# Finding the share of Co replaced by Rh that gives AlCo (CsCl type) the wanted volume per atom

For AlCo (CsCl type), I look for the share of Co replaced by Rh that brings the volume per atom to 11.1 Å³, with a tolerance of 0.1 Å³. Each run is a PBEsol calculation in Quantum ESPRESSO 7.5. The settings at which I am able to carry out runs are 0, 33.3, 66.7 and 100 %.

A run at 66.7 % comes first, and it yields 12.6 Å³. Since the result lies above the target and one run says nothing about the direction, I add a run at 33.3 %, which gives 11.9 Å³. I am moving the right way but have not arrived yet. The next run, at 0 %, gives 11.2 Å³. This is within the tolerance, so the search ends here.